# Control of lattice parameter c in GaAlN2 (P3m1) by share of Ga replaced by B

The aim is to find the share of Ga replaced by B at which GaAlN2 (P3m1) has a lattice parameter c of 4.66 Å, within 0.02 Å. The lattice parameter c is calculated with r2SCAN in VASP 6.6.1. The available settings are limited to 0, 33.3, 66.7 and 100 %.

We start at 66.7 %, which gives 4.75 Å.

The result is too high. With only one point the direction is unknown, so the next run is at 100 %, giving 4.65 Å.

With this result inside the tolerance, the search is complete after two runs.

By interpolation, the setting for exactly 4.66 Å is about 96.7 %.